# Searching among crystals of space group Imm2 for a crystal with a chosen minimum direct gap

Which of 11 crystals of space group Imm2 has a minimum direct gap of 0.279 eV, to within 0.060 eV? The minimum direct gap is calculated for one candidate after another with SCAN in VASP.

Earlier calculations already provide formation energy for all candidates, summarised in this table.

| candidate | formation energy (eV/atom) |
|---|---|
| Ga3Sb2P | -0.22 |
| In4BAsP4 | -0.09 |
| B5SbAs2P2 | -0.08 |
| GaIn4AsP4 | -0.33 |
| GaIn2SbP2 | -0.28 |
| SiGe9 | 0.01 |
| YAl3InN5 | -1.09 |
| YGa3InN5 | -0.38 |
| AlIn4AsP4 | -0.39 |
| AlGaInP3 | -0.49 |
| AlGaInAs3 | -0.42 |

Guiding the choice is a rule from earlier results for crystals of space group Imm2: as formation energy rises, minimum direct gap mostly falls.

A first calculation on GaIn2SbP2 yields 0.546 eV. Since the result is too high, In4BAsP4 is chosen next for its higher formation energy of -0.09 eV/atom, and it gives 0.286 eV. With this result the crystal that was looked for has been found.